### Search over pressure for the target density of Os (hcp)

The goal is the pressure that brings the density of Os (hcp) to 24.22 g/cm³, with a tolerance of 0.20 g/cm³. The runs use PBEsol in the unnamed code. We can run calculations only at -2, -1, 0, 3, 7, 30, 50, 75 and 100 GPa.

At 0 GPa, the first calculation yields 22.74 g/cm³. The value so far is too low. Since pressure raises the density, the search moves to 7 GPa, which gives 23.10 g/cm³.

The last two runs, joined by a straight line, point to roughly 28.8 GPa. At 30 GPa, the nearest available setting, the result is 24.15 g/cm³. This value falls within the tolerance, and the search concludes.